## Locating a required volume per atom among crystals of space group R-3m

This search aims to identify, among 14 crystals of space group R-3m, one whose volume per atom equals 13.0 Å³ within 0.5 Å³. The volume per atom of each candidate is computed individually with PBE in VASP. Values of mean atomic mass, already available for each candidate, are as follows.

| candidate | mean atomic mass (u) |
|---|---|
| TmFe9Cu2 | 66.6 |
| YMn12B6 | 42.8 |
| KBiTe2 | 125.8 |
| Fe4Pd3 | 77.5 |
| GdYP2 | 77.0 |
| V13MnCo12 | 54.8 |
| Nb3VN4 | 48.2 |
| TiCu | 55.7 |
| ZnFe4Co8Ge3 | 61.1 |
| ScGaN2 | 35.7 |
| Tm2Fe12Co5 | 68.6 |
| W2N | 127.2 |
| Ta11V2Fe6Co7 | 109.2 |
| AlSn | 72.8 |

Earlier results show a trend for crystals of space group R-3m: those with a higher mean atomic mass mostly have a larger volume per atom. Candidates are chosen with this in mind.

Beginning with V13MnCo12, the calculation yields a volume per atom of 11.8 Å³. Because the result lies below the target, the choice falls on a crystal with a higher mean atomic mass, namely ZnFe4Co8Ge3 (61.1 u). The calculated value is 11.7 Å³. The result for ZnFe4Co8Ge3 departs from the expected trend and lies further from the target. This indicates that the mean atomic mass alone does not govern the outcome. The search proceeds nonetheless. As the value is too low, a candidate with a higher mean atomic mass is selected, namely TmFe9Cu2, with 66.6 u. Its result is 13.0 Å³. This satisfies the tolerance, so the crystal is the one sought. The search required three runs in total.